At which biaxial strain in the (010) plane does Al3GaO6 (Cm) reach a band gap of 3.525 eV, to within 0.030 eV? This is settled by LDA calculations run in SIESTA 5.4.2. Before these calculations, all crystal structures had been relaxed with PBE. We can run at 0, +1.5, +3 and +4.5 %, with nothing in between.

A first run is made at +4.5 % and gives 2.846 eV. Undershoot on run one, taken at the limit of the settings. Moving inward to +3 %, the value is 3.073 eV. From the last two runs, a linear estimate gives roughly 0.0 %. The closest setting that can be run is 0 %, and it yields 3.519 eV. Close enough to 3.525 eV. Done after three runs.